I looked for the strain along [100] under uniaxial stress at which the minimum direct gap of LaYSc2O6 (Cm) reaches 3.98 eV, within 0.01 eV, by calculating it with r2SCAN in VASP 6.6.1. Only 0, +0.75, +1.5 and +2.25 % can be used as settings.

The first run, at 0 %, gives 3.92 eV.
The value from the first run, taken at an end of the range, was too low. The settings left to try all lie on the same side of it. Of these, +1.5 % is next, with a result of 3.98 eV.
This falls within the tolerance, which ends the search after two runs.